### The density of states near the Fermi level of crystals that contain rhenium and the search for a target value

Among 8 crystals that contain rhenium, the aim was to find one with a density of states near the Fermi level of 0.9 states/eV per atom, within 0.1 states/eV per atom. Each candidate was calculated separately with PBE in Quantum ESPRESSO.

Before the search, the mean nearest-neighbour distance of each candidate was collected from earlier calculations:

| candidate | structure | mean nearest-neighbour distance (Å) |
|---|---|---|
| Cu2ReMoO6 | R-3 | 1.972 |
| Re3W | P4/mmm | 2.710 |
| Ni4ReMo | C2/m | 2.537 |
| RhRe | P4/mmm | 2.695 |
| Ta2RuRe | Heusler | 2.759 |
| NbReSi4 | C2/m | 2.633 |
| NbReB | Fmmm | 2.389 |
| Sr2MgReO6 | Fm-3m | 2.117 |

The choice was guided by earlier results for crystals that contain rhenium, in which a larger mean nearest-neighbour distance was mostly found together with a higher density of states near the Fermi level.

The first calculation was for Cu2ReMoO6, and the result was 0.6 states/eV per atom. Because the result was too low, the search turned to a larger mean nearest-neighbour distance. NbReB, with a mean nearest-neighbour distance of 2.389 Å, gave 0.7 states/eV per atom. To bring the value up, a candidate with a larger mean nearest-neighbour distance was needed. The choice was NbReSi4, at 2.633 Å, and its result was 0.2 states/eV per atom. Against the rule of thumb, NbReSi4 took the result further from the target. The mean nearest-neighbour distance was clearly not the only thing that counted, and the search went on. Because the result was too low, the search turned to a larger mean nearest-neighbour distance. Re3W, with a mean nearest-neighbour distance of 2.710 Å, gave 0.9 states/eV per atom. This was the crystal that was being looked for, so the search ended.